### Finding the biaxial strain in the (001) plane that gives WO3 (ReO3 type) a target in-plane stress

Calculations with PBE in CP2K 2026.2 are used to find out at which biaxial strain in the (001) plane the in-plane stress of WO3 (ReO3 type) equals 6.551 GPa, to within 0.700 GPa. No run can be made at settings other than -1, -0.5, +0.5 and +1 %.

The starting point is −0.5 %, and the result there is −3.390 GPa. The next setting follows from the fact that more stretching needs more tensile stress. Since the value so far is too low, the run is made at +1 %, and the result is 6.190 GPa. This meets the target: at +1 %, the result is 6.190 GPa. In total, two runs were needed.